Finding a target formation energy among crystals that contain tungsten

Which of the 13 crystals that contain tungsten reaches a formation energy of -0.7863 eV/atom, within 0.0900 eV/atom? The candidates are calculated in turn with PBE, using VASP 6.6.1.

For each candidate, the mean nearest-neighbour distance has already been calculated. These values are collected in the following table.

| candidate | structure | mean nearest-neighbour distance (Å) |
|---|---|---|
| Ta3Nb4W2Mo | Amm2 | 2.7816 |
| W2TeO9 | Cmmm | 1.9168 |
| TiV2WO8 | C2/m | 1.9572 |
| TiWN2 | R-3m | 2.1325 |
| TiNbW3N5 | P3m1 | 2.1796 |
| NaCrWS4 | P2/m | 2.4592 |
| AlIn5WO12 | P1 | 1.9924 |
| NbVWSi6 | I4mm | 2.5879 |
| CdW6PbSe6 | P-6 | 2.7576 |
| Ta2NbWO8 | C2/m | 2.0188 |
| TaNbWSi6 | I4mm | 2.6554 |
| W5MoN6 | Pmm2 | 2.1711 |
| NbWO5 | Pmmm | 1.9267 |

In earlier results for crystals that contain tungsten, the mean nearest-neighbour distance and the formation energy mostly rise together: a larger mean nearest-neighbour distance goes with a higher formation energy. This is used to select the next candidate.

1. Starting with NbVWSi6, the formation energy is found to be -0.4055 eV/atom.
2. The result exceeds the target. The next candidate therefore has a smaller mean nearest-neighbour distance: NaCrWS4 (2.4592 Å), which gives -0.7055 eV/atom.

With this value the target of -0.7863 eV/atom is met within the tolerance, and this crystal is taken as the one sought.